Target for CdSnO3 (R-3): electron affinity of 4.659 eV, tolerance 0.050 eV. The setting varied is thickness of a film with (0001) faces. Calculations use vdW-DF-cx in SIESTA 5.4.2. Before this step, each structure was relaxed with PBEsol. The available settings are 5, 10, 15 and 20 Å, and no others can be run.

Starting at 5 Å: 4.019 eV.

Run one sat at the edge of the available settings and came out too low. With one side left to search, 10 Å is next. Result: 4.691 eV. The target is met within tolerance after two runs. No further runs.